We want the biaxial strain in the (001) plane at which LiGaSeS (I2_12_12_1) has a maximum zone-centre phonon frequency without LO shift of 353 cm⁻¹, with a tolerance of 2 cm⁻¹. Each run is an r2SCAN calculation in the unnamed plane-wave code. Runs can be done at -1.5, -0.75, 0, +0.75 and +1.5 %, and at no other setting.

We start at 0 %. The result is 361 cm⁻¹. Too high. A single run does not say which way to change the setting, so the next run is at -1.5 %. It gives 378 cm⁻¹.

A straight line through the last two runs reaches the target at about +0.71 %. The nearest available setting is +0.75 %, and it gives 352 cm⁻¹. No further runs are needed, because this value is within the tolerance. In total, the search took three runs.